The task is to determine the biaxial strain in the (001) plane at which the strain normal to the plane of HfSiO4 (I4_1/amd) reaches −0.997 %, within 0.200 %. This is addressed by calculations with PET-OMat-S+D3(BJ) in UPET. Calculations are available only at the following settings: -3, -1.5, +1.5 and +3 %.

An initial run is made at +3 % and gives −1.672 %. With the result too low, the next setting is chosen on the side indicated by physics: a crystal that is stretched in a plane usually gets thinner across it. The run at +1.5 % returns −0.884 %.

This is within the tolerance of the target, and the search ends. By interpolation between the runs, a value of exactly −0.997 % corresponds to about +1.72 %.